The task was to find the pressure that brought the lattice parameter a of AuSn (NiAs type) to 4.29 Å, within 0.01 Å. Calculations were done with PBEsol in GPAW 26.7.0. Only the settings 0, 2, 4 and 6 GPa were accessible to the calculations.

We started at 0 GPa, which gave 4.33 Å. The value was too high. Since pressure usually shortens the lattice parameters, the next run used 2 GPa, which gave 4.29 Å. This was within the tolerance, and the search ended after two runs.